This search aimed to find the biaxial strain in the (001) plane that brings the volume per atom of Ti3Al2Ni3 (Pm) to 13.66 Å³, within 0.02 Å³. All runs used MEAM in LAMMPS. Runs were only possible at -1, 0, +1 and +2 %.

The first run, at 0 %, gave 13.84 Å³.

Because stretching a crystal usually gives it more volume and the last result was too high, the next setting followed directly: −1 %. Its run gave 13.67 Å³. This was within the tolerance, so the search ended after two runs.